The question here is which of the 14 crystals that contain palladium comes to a bulk modulus of 118.7 GPa, to within 3.0 GPa. Calculations are done one candidate at a time, with MACE-MPA-0 in MACE. Earlier calculations give the following values of volume per atom for the candidates:

| candidate | structure | volume per atom (Å³) |
|---|---|---|
| Pd3Pt | Cu3Au type | 15.42 |
| ZnCo3Ni3Pd | P4mm | 11.90 |
| Ni3Pd2PtSi3 | Amm2 | 12.76 |
| CoNiPdSi6 | P3m1 | 14.19 |
| MnPdPt2 | P4mm | 15.24 |
| PdPtS2 | I4_122 | 19.20 |
| Al7Pd3 | Im-3m | 16.82 |
| TiPdSi | P-62m | 14.85 |
| Co3Pd | Cu3Au type | 12.16 |
| PdPtSi4 | Fdd2 | 16.21 |
| TiPdSi | P4/nmm | 15.65 |
| CoPdPt2Si2Ge2 | Pm | 14.99 |
| AuPd3Pt | Pmmn | 15.97 |
| NiPd3Pt2Si3 | Pm | 14.01 |

Earlier work on crystals that contain palladium suggests that their volumes per atom and bulk moduli mostly move in opposite directions, a larger volume per atom going with a lower bulk modulus. That guided the selection here.

First candidate: NiPd3Pt2Si3, 183.9 GPa. To bring the value down, a candidate with a larger volume per atom is needed. PdPtS2, whose volume per atom is 19.20 Å³, gives 107.5 GPa. The value is below the target, so Al7Pd3 is chosen for its smaller volume per atom of 16.82 Å³. Its result is 119.1 GPa. That matches 118.7 GPa closely enough, so the search stops after three runs.